Goal of this workflow: a band gap of 1.456 eV (within 0.010 eV) for WMoSe4 (single layer), reached by adjusting the share of Se replaced by S. Each run is a PBE calculation in FLEUR. The geometries going into these calculations come from a prior relaxation with r2SCAN. The set of settings that can be run is fixed to 0, 25, 50, 75 and 100 %.

Running at 75 % first, we obtain 1.663 eV.

Too high so far. A second run at 100 % will show which direction to take, and it gives 1.670 eV.

The step took us in the wrong direction, so the next run is at 25 %, on the opposite side. The result is 1.540 eV.

The last step went the right way but not far enough, so we go further, to 0 %. It gives 1.461 eV.

That is close enough to 1.456 eV, and the search ends after four runs.